Selection from crystals of space group P3m1 that contain antimony by shear modulus

The search covers 12 crystals of space group P3m1 that contain antimony, with a target shear modulus of 20.6 GPa and a tolerance of 0.8 GPa. Calculations are made with PBE in VASP, one candidate at a time. From previous calculations, the mean nearest-neighbour distance is available for each candidate. These values are given below.

| candidate | mean nearest-neighbour distance (Å) |
|---|---|
| Al3SbP2 | 2.4303 |
| InAlSb2 | 2.7436 |
| Al2GaSbAs2 | 2.5195 |
| AlGaIn4Sb6 | 2.7819 |
| K2Sn2SbP | 3.0129 |
| K2Mg2SbP | 2.9263 |
| GaIn2Sb2P | 2.6491 |
| Al2InSb3 | 2.7210 |
| Al2Ga3InSb6 | 2.7048 |
| Al3SbPN | 2.1936 |
| Al4GaInSb6 | 2.7047 |
| AlGaSbAs | 2.5557 |

In choosing among the candidates, use is made of the observation that, for crystals of space group P3m1 that contain antimony, a larger mean nearest-neighbour distance mostly goes with a lower shear modulus.

The search starts with K2Sn2SbP, for which 14.5 GPa is obtained. The result is too low. AlGaIn4Sb6, whose mean nearest-neighbour distance is smaller at 2.7819 Å, follows and gives 20.6 GPa. This matches 20.6 GPa within the tolerance, so the search is concluded with this crystal.